Locating the biaxial strain in the (111) plane at which CdF2 (fluorite) reaches the wanted minimum direct gap

This search fixes the biaxial strain in the (111) plane for which CdF2 (fluorite) reaches a minimum direct gap of 5.338 eV, give or take 0.008 eV. Calculations: HSE06@PBE, GPAW. Before these calculations, another method, PBE, relaxes the crystal structures. The only settings we can calculate are 0, +0.8, +1.6 and +2.4 %.

At 0 % the calculation returns 5.486 eV. At the extreme setting tried first, the value is too high, so only one direction is open. The next run takes +0.8 % and returns 5.436 eV. We fit a straight line to the last two runs, which hits the target near +2.37 %. The run at +2.4 %, closest to that, gives 5.333 eV. The value is close enough to 5.338 eV, so the search closes after three runs.